### Screening crystals of space group P3_121 for a given volume per atom

The question is which of 13 crystals of space group P3_121 has a volume per atom within 0.5 Å³ of 17.6 Å³. MACE-MPA-0+D3(BJ) calculations in MACE are done for one candidate at a time.

The table lists the mean atomic mass of the candidates, which is already available.

| candidate | mean atomic mass (u) |
|---|---|
| GaPO4 | 27.4 |
| B2O3 | 13.9 |
| GeO2 | 34.9 |
| SiO2 | 20.0 |
| AlPO4 | 20.3 |
| B2Se3 | 51.7 |
| AlNO4 | 17.5 |
| TiO2 | 26.6 |
| BeF2 | 15.7 |
| AlAsO4 | 27.7 |
| B2S3 | 23.6 |
| CO2 | 14.7 |
| ZrO2 | 41.1 |

The choice was guided by earlier results for crystals of space group P3_121, in which a higher mean atomic mass mostly comes with a larger volume per atom. TiO2 is calculated first. Its volume per atom is 18.7 Å³. The result is too high, so a crystal with a lower mean atomic mass is chosen next: B2S3, with 23.6 u. It gives 17.8 Å³. This is the crystal being searched for, and the search ends after two runs.